For PH2SeC8F3 (P-1), the pressure is to be found at which the minimum direct gap comes to 1.42 eV, with a tolerance of 0.02 eV. The runs are done with optB88-vdW in CP2K 2026.2. The calculations were done on structures that had previously been relaxed with HSE06+D3. No settings other than 0, 1.5, 3 and 6 GPa are accessible for the runs.

The search is started at 0 GPa, where 1.66 eV results. Too high a value was returned by the first run, made at an extreme setting. This left settings on a single side, of which 3 GPa was taken next. It gave 1.41 eV. The result lies close enough to the target, and no further runs are needed. In total, two runs were made.